The search covers 11 crystals of space group P2/m and looks for a density of states near the Fermi level of 0.261 states/eV per atom within 0.030 states/eV per atom. Each candidate is calculated in turn with WC in SIESTA 5.4.2. The structures were relaxed beforehand with PBEsol. The following table gives the mean atomic mass of every candidate, known in advance.

```
candidate  mean atomic mass (u)
MnMoB8                    23.74
Nb2AsNO                   58.15
MnWB8                     32.53
TiCr2MoN4                 37.98
HfTiCr2N4                 48.30
MnCrB8                    19.34
ZrTiCr2N4                 37.39
MnFeB8                    19.73
Fe5CoNi4                  57.29
Co2AgPd                   83.04
CoCu                      61.24
```

Among crystals of space group P2/m, earlier results show that a higher mean atomic mass mostly goes with a higher density of states near the Fermi level. This guides the choice of candidates.

1. First, TiCr2MoN4 is calculated. Its density of states near the Fermi level is 0.494 states/eV per atom.
2. Next, with a lower mean atomic mass: MnMoB8 (23.74 u), giving 0.146 states/eV per atom.
3. From a straight line through the last two runs, the target lies near a mean atomic mass of 28.45 u. MnWB8 (32.53 u) is nearest among the rest and gives 0.147 states/eV per atom.
4. To raise the result, ZrTiCr2N4 is tried, with a higher mean atomic mass of 37.39 u. It gives 0.245 states/eV per atom.

The search stops here, since this crystal matches 0.261 states/eV per atom.